I search 9 crystals of space group P4/mmm that contain oxygen for a longitudinal speed of sound of 6.974 km/s, within 0.100 km/s. Each candidate gets its own SevenNet-l3i5 calculation in SevenNet 0.13.0.

Here is the known mean atomic mass of every candidate.

| candidate | mean atomic mass (u) |
|---|---|
| CsLiTa2O6 | 59.77 |
| YCd4SbO4 | 72.43 |
| Na2TaNbO6 | 41.58 |
| Ba2HfGeO6 | 62.18 |
| YCd4BiO4 | 81.15 |
| Ca6SiSnO2 | 41.93 |
| Rb2Hf2O5 | 67.55 |
| YCd4AsO4 | 67.75 |
| YCd4PO4 | 63.35 |

For crystals of space group P4/mmm that contain oxygen, earlier results show the longitudinal speed of sound mostly falling as the mean atomic mass rises. I use this to pick the next candidate.

For YCd4AsO4, the first candidate, the longitudinal speed of sound comes out at 4.287 km/s.

Since the result lies below the target, I pick Ca6SiSnO2, whose mean atomic mass is lower at 41.93 u. It gives 5.818 km/s.

The value is too low. Next is Na2TaNbO6, with a lower mean atomic mass of 41.58 u, and it gives 7.671 km/s.

The search stops here. Going by the results and the rule that guides the search, the crystal we want has a mean atomic mass from 41.58 u to 41.93 u. No remaining candidate falls there, and the nearest value I find is 7.671 km/s, for Na2TaNbO6.